The task is to find the pressure at which Cr (bcc) has a density of 7.494 g/cm³, to within 0.010 g/cm³. The calculations use CHGNet 0.3.0 in the chgnet package. Keep in mind that runs are possible only at 0, 3, 6 and 9 GPa.

Our first calculation is at 6 GPa. It gives 7.574 g/cm³. The value so far is too high. Since pressure raises the density, the next run uses 3 GPa, which gives 7.497 g/cm³. This matches the target of 7.494 g/cm³ within the tolerance, so the search stops after two runs.